For Ga (I-43d), we seek the strain along [111] under uniaxial stress that brings the transverse strain to -0.61 %, allowing a deviation of 0.06 %. The values come from VASP calculations with r2SCAN. Calculations are available at -1.6, -0.8, +0.8 and +1.6 % and at no other settings.

The search opens with a run at -1.6 %, which gives 0.68 %. It is known that a crystal that is stretched in one direction usually shrinks across it. Given a value that is too high, the search turns to +0.8 %, where the result is -0.32 %. Drawing a straight line through the two latest points, one expects the target at roughly +1.50 %. At +1.6 %, the nearest setting available, the calculation gives -0.61 %. The target of -0.61 % is thereby met within the tolerance, after three runs in all.